The task: find the shear strain between [100] and [001] at which the mean nearest-neighbour distance of Zr3Ta3Mo2Si4 (Amm2) comes to 2.595 Å, within 0.001 Å. The runs use PBEsol in VASP 6.6.1. Each run must use one of the listed settings. These are 0, +1.2, +2.4 and +3.6 %.

The search begins at 0 %, with a result of 2.612 Å.
At the end of the range, the first run gave a value that is too high. That leaves settings on one side only. Next is +2.4 %, which gives 2.601 Å.
A straight line through the last two runs reaches the target near +3.7 %. The closest available setting is +3.6 %. It gives 2.595 Å.
The result matches 2.595 Å within the tolerance. We stop here.